Among 10 crystals of three elements, the one sought has a band gap of 3.03 eV, allowing 0.07 eV. Its band gap is obtained candidate by candidate with PW91 in PySCF. Relaxed structures served as input, obtained beforehand with PBE.

Each candidate's mean atomic mass, known beforehand, is given in the following table.

```
candidate  structure  mean atomic mass (u)
SrTiO3          P4mm                    37
Cs2TeSe2      Cmc2_1                   110
AlInAs2        P-4m2                    73
LaRu2P2       I4/mmm                    81
LaTaTe        P4/nmm                   149
Si4SnC5         P3m1                    29
Pb4SeS3         R-3m                   125
Fe2NiPt       P4/mmm                    91
LiNO3           R-3c                    14
Al2SbAs       Pmc2_1                    63
```

Earlier results for crystals of three elements show that those with a higher mean atomic mass mostly have a smaller band gap. This guides the choice among the candidates.

1. A first calculation, for Si4SnC5, yields 1.05 eV.
2. Since the result falls short of the target, LiNO3 follows, its mean atomic mass being lower at 14 u. The result is 3.03 eV.

The search ends here, since this crystal meets the target of 3.03 eV.